We search for the pressure that brings the density of ZnSnO2 (P4mm) to 5.3 g/cm³, with a tolerance of 0.1 g/cm³. Each run uses PBE+D3(BJ) in VASP. Only the settings 0, 0.5, 1, 1.5 and 2 GPa are available for runs.

We start at 0.5 GPa and obtain 5.5 g/cm³. It is known that pressure raises the density. The value so far is too high, so the next run uses 0 GPa, with a result of 5.3 g/cm³. The value is close enough to the target, so the search ends after two runs.